# ZrSiGe (F222): share of Zr replaced by Hf required for a given volume per atom

Calculations with PBEsol in VASP were used to find at which share of Zr replaced by Hf the volume per atom of ZrSiGe (F222) came to 16.791 Å³, within 0.020 Å³. At no setting other than 0, 25, 50, 75 and 100 % was a run possible.

At 75 %, the starting point, the result was 16.563 Å³. The result fell short of the target, but one run alone did not indicate the direction. A second run at 25 % gave 16.794 Å³. This was within the tolerance, and the search ended.